### Target uniaxial stress of Li3Ga (Fm-3m): scan over strain along [111] under uniaxial stress

Calculations with MACE-MPA-0 in MACE were run for Li3Ga (Fm-3m) to find the strain along [111] under uniaxial stress giving a uniaxial stress of 0.57 GPa, within 0.06 GPa. Runs were limited to -1, -0.5, +0.5 and +1 %, and the answer was sought among these settings only.

At +0.5 %, the first calculation gave 0.28 GPa.

Because more stretching needs more tensile stress, a value that was too low pointed towards +1 %. The run at +1 % gave 0.55 GPa. This met the requirement, and no further runs were made.